We look for a crystal among 9 films with (11-20) faces with an electron affinity of 4.57 eV. A deviation of up to 0.06 eV is accepted. Each candidate is calculated separately with SIESTA at the optB88-vdW level. We did not relax the structures again here. They had already been relaxed with PBEsol. Earlier calculations cover the band gap of each candidate. The values are collected in this table.

| candidate | crystal structure | film | band gap (eV) |
|---|---|---|---|
| GeTe(11-20) | R3m | 12.5 Å | 0.650 |
| GaIn2P3(11-20) | P3m1 | 4.1 Å | 1.822 |
| GaIn2As3(11-20) | P3m1 | 6.3 Å | 0.450 |
| ZnSiN2(11-20) | R3m | 4.6 Å | 1.074 |
| Pb2SeS(11-20) | P3m1 | 8.4 Å | 0.876 |
| Zn4CdTe2Se3(11-20) | R3m | 4.2 Å | 2.652 |
| Al2InB3N6(11-20) | – | 9 Å, In at the surface | 0.795 |
| SrZrBi2(11-20) | R-3m | 4.3 Å | 0.787 |
| AlBN2(11-20) | – | 9 Å, Al at the surface | 2.756 |

In earlier results for films with (11-20) faces, candidates whose band gap is larger mostly have an electron affinity that is smaller. We rely on this when choosing. First up is Al2InB3N6(11-20), with an electron affinity of 3.56 eV. Too low. We move to a smaller band gap and try GaIn2As3(11-20) (0.450 eV). The result is 4.61 eV. The result is close enough to the target. So this crystal is the one we wanted.